Using LDA in Quantum ESPRESSO 7.5, I compute the refractive index of one candidate after another among 11 crystals of three elements until one is at 2.1 to within 0.1. All geometries come from an earlier relaxation with PBE+D3(BJ).

The band gap for every candidate is known from previous runs. Here they are:

```
candidate  structure  band gap (eV)
SrHBr         P4/nmm           3.45
WMoSe4         P-6m2           0.73
BiBrO         P4/nmm           2.04
LiHO          P2_1/m           4.39
ZrNCl           R-3m           1.70
WMoS4          P-6m2           0.73
CdH2O2         P-3m1           1.46
RbHO          P2_1/m           2.95
ZrPCl           P3m1           1.66
SrHCl         P4/nmm           3.70
CaH2O2         P-3m1           4.05
```

Among crystals of three elements, a larger band gap has mostly gone with a lower refractive index in earlier results, so I let that guide the choice.

The first candidate is ZrPCl, and its refractive index comes out as 3.2. That is too high, so next is a crystal with a larger band gap: SrHBr, at 3.45 eV. It gives 2.0. This is within tolerance, so the search ends here after two runs.